I look among 9 crystals of two elements for one with a mean nearest-neighbour distance of 2.65 Å, within 0.05 Å. Each candidate is calculated separately with PET-MAD-S 1.6+D3(BJ) in UPET 0.3.1.

The following table gives the known mean atomic mass of every candidate.

| candidate | structure | mean atomic mass (u) |
|---|---|---|
| InSb | zinc blende | 118 |
| CuI | P4/nmm | 95 |
| Sn3N4 | P6_3/m | 59 |
| HCl | I4mm | 18 |
| MgC2 | C2/m | 16 |
| WO2 | P6_3/mmc | 72 |
| ZnF2 | rutile | 34 |
| SnO2 | I-42d | 50 |
| CsF | rock salt | 76 |

Earlier results for crystals of two elements show that those with a higher mean atomic mass mostly have a larger mean nearest-neighbour distance. I use this to choose the next candidate. For InSb, the first candidate, I get a mean nearest-neighbour distance of 2.82 Å. I need a lower value, so I go to a crystal with a lower mean atomic mass. For CuI, with 95 u, I get 2.64 Å. So this crystal is the one I wanted, and I stop here.